Selection of crystals of space group P3m1 by minimum direct gap

The question addressed here is which of 12 crystals of space group P3m1 has a minimum direct gap of 0.9 eV, within 0.1 eV. The minimum direct gap is calculated for one candidate at a time with G0W0@PBE in VASP 6.6.1. Structural relaxation preceded these calculations and was performed with PBE. The candidates and their known values of the mean atomic mass are presented in the following table.

```
candidate	mean atomic mass (u)
Cd2HgS3	86.93
CuAgCl2	60.58
Mg2PI	51.62
Al2GaSb3	81.49
Zn4TeSeS2	66.53
MgZn2Se3	65.33
Mg2Zn2SeS3	44.32
SiC2	17.37
YAlN2	35.98
ZrSi5C6	25.31
BeCd2SeS2	62.82
Zn3HgS4	65.62
```

Earlier results for crystals of space group P3m1 show that those with a higher mean atomic mass mostly have a smaller minimum direct gap, and this tendency guides the choice of candidates.

Starting with Cd2HgS3, the calculated minimum direct gap amounts to 0.7 eV.

This result is too low, so a crystal with a lower mean atomic mass is taken next: Al2GaSb3, whose mean atomic mass is 81.49 u. It gives 0.9 eV.

Accordingly, this is the crystal sought, and no further candidates need to be examined.